Which of the films that contain phosphorus has the wanted electron affinity

We look for a crystal among 10 films that contain phosphorus whose electron affinity is 4.47 eV, to within 0.02 eV. Candidates are calculated one by one with PBE in GPAW. The crystal structures were relaxed beforehand with a different method, LDA. Earlier calculations give the band gap for every candidate, as shown in the following table.

```
candidate       crystal structure                     film  band gap (eV)
InCuPI(11-20)                 R3m                   10.3 Å          0.953
In3AsP2(11-20)               P3m1                    4.2 Å          1.734
InP(110)                        –   12 Å, P at the surface          1.195
Al4As3P(10-10)                  –   14 Å, P at the surface          1.585
ZnSnP2(110)                 I-42d                    3.9 Å          1.171
GaP(10-10)               wurtzite                    9.9 Å          1.424
Ga3AsP2(11-20)               P3m1                    3.9 Å          1.754
In3SbP2(110)                    –  12 Å, Sb at the surface          0.417
GaIn2AsP2(010)               Imm2                    6.1 Å          0.397
Ga3SbP2(11-20)               P3m1                    7.9 Å          0.874
```

For films that contain phosphorus, earlier results suggest that a larger band gap usually comes with a smaller electron affinity, and the search follows this. The search begins with InCuPI(11-20), and the result is 3.92 eV. Since the value falls short of the target, GaIn2AsP2(010) was taken next because of its smaller band gap of 0.397 eV. The result is 4.46 eV. This is the crystal we were looking for, and the search ends here.